**Finding the strain along [0001] under uniaxial stress at which Zn5Se2S3 (R3m) reaches a given minimum direct gap**

We want to find the strain along [0001] under uniaxial stress that brings the minimum direct gap of Zn5Se2S3 (R3m) to 2.07 eV, with a tolerance of 0.01 eV, using r2SCAN calculations in VASP. Only the settings -2.25, -1.5, -0.75 and 0 % are open to calculation, so the search proceeds over this list alone.

Starting at 0 %, we find 2.02 eV. The first run sat at the very edge of the available settings, and its value came out too low. That leaves only one direction in which to move, so the next run uses -0.75 %. The result is 2.07 eV. This is within the tolerance of the target, so the search ends here.